**Setting the density of Nb8C3N5 (Pmmm) by means of biaxial strain in the (001) plane**

Runs with PBE in VASP are used to find the biaxial strain in the (001) plane at which Nb8C3N5 (Pmmm) reaches a density of 7.933 g/cm³. A deviation of up to 0.006 g/cm³ is accepted. Calculations are available only at 0, +0.5, +1 and +1.5 %.

The search starts at +0.5 %. The result is 7.975 g/cm³. A result that is too high calls for a change of setting. The change is chosen because stretching a crystal usually lowers its density. +1 % is taken next. It yields 7.934 g/cm³. This is within the tolerance. The search ends here.